## Determination of the isotropic strain giving a set shortest interatomic distance for AlAs (zinc blende)

Task: find the isotropic strain at which AlAs (zinc blende) has a shortest interatomic distance of 2.380 Å (tolerance 0.009 Å). Method: PBEsol, in the unnamed code. Runs can be made only at -5.69, -2.97, 0 and +1.4 %.

Run 1 (0 %): 2.457 Å.

It is known that stretching the lattice lengthens the bonds. With the value too high, the search moves to -2.97 %, which gives 2.384 Å.

This is within the tolerance, and the search ends.